**Which of the crystals that contain indium reaches the wanted band gap**

The aim is to find, among 10 crystals that contain indium, a crystal whose band gap is 1.94 eV to within 0.08 eV. The band gap was computed with rMGGAC in VASP 6.6.1, one candidate at a time. Before these calculations, the structures were relaxed with a different method, r2SCAN.

For all candidates, the mean atomic mass is already known. The values are given in the following table.

<table>
<tr><th>candidate</th><th>structure</th><th>mean atomic mass (u)</th></tr>
<tr><td>AlIn2As3</td><td>P3m1</td><td>80</td></tr>
<tr><td>AlIn2Sb3</td><td>P3m1</td><td>104</td></tr>
<tr><td>InTe</td><td>rock salt</td><td>121</td></tr>
<tr><td>InP</td><td>WC type</td><td>73</td></tr>
<tr><td>InAuS2</td><td>R-3m</td><td>94</td></tr>
<tr><td>In3Ni2Au</td><td>Cmmm</td><td>110</td></tr>
<tr><td>In3Ni2Ag</td><td>Cmmm</td><td>95</td></tr>
<tr><td>In2S3</td><td>P-3m1</td><td>65</td></tr>
<tr><td>AlIn2P3</td><td>P3m1</td><td>58</td></tr>
<tr><td>GaInP2</td><td>P-4m2</td><td>62</td></tr>
</table>

For crystals that contain indium, earlier results indicate that the band gap is mostly smaller where the mean atomic mass is higher. The choice of candidates follows this trend. For the first candidate, In2S3, the calculation yields a band gap of 1.41 eV. Since the result is too low, we moved to a lower mean atomic mass and calculated AlIn2P3 (58 u), obtaining 1.99 eV. This crystal satisfies the target of 1.94 eV, which ends the search.